Finding a match for a specified formation energy among crystals that contain gallium

We searched among 15 crystals that contain gallium for one with a formation energy of −0.368 eV/atom, within 0.030 eV/atom, calculating the formation energy with PBE+D3(BJ) in CP2K for one candidate at a time.

The table below gives the known mean atomic mass for every candidate.

| candidate | mean atomic mass (u) |
|---|---|
| Al2GaAsP2 (P3m1) | 43.43 |
| GaIn2Sb2As (Imm2) | 102.97 |
| GaInSb2 (I-42d) | 107.02 |
| GaS (R3m) | 50.89 |
| AlGaIn2Sb4 (R3m) | 101.67 |
| GaIn2As3 (Imm2) | 87.35 |
| Ga2InB2N5 (I-4m2) | 34.59 |
| Ga3InAs2N2 (Amm2) | 62.73 |
| LaAl2Ga2 (P-3m1) | 66.46 |
| GaSb (zinc blende) | 95.74 |
| Ga6PN5 (P3m1) | 43.28 |
| AlGaIn2O6 (R3) | 42.23 |
| GaIn2AsP2 (P3m1) | 72.71 |
| Ga2In2Se3S (P3m1) | 79.76 |
| Ga2In4As3P3 (Cm) | 76.37 |

Earlier results for crystals that contain gallium show that those with a higher mean atomic mass mostly also have a higher formation energy, and this trend guided the choice among the candidates.

We began with GaInSb2, for which the calculation yields −0.085 eV/atom.

The value exceeds the target, and we therefore selected GaSb, whose mean atomic mass of 95.74 u is lower. Its calculation gives −0.128 eV/atom.

As the value lies above the target, the search continued with Ga2In2Se3S, which has a lower mean atomic mass of 79.76 u and gives −0.505 eV/atom.

Going by a linear estimate through the last two results, the target lies at a mean atomic mass near 85.57 u. Among the remaining crystals, GaIn2As3 is closest with 87.35 u, and it gives −0.213 eV/atom.

Taken together with the rule that guided the search, the results so far place the desired crystal at a mean atomic mass between 79.76 u and 87.35 u. None of the candidates that remain untried falls within this interval, so the search ends here without a match. The closest value obtained was that of Ga2In2Se3S, at −0.505 eV/atom.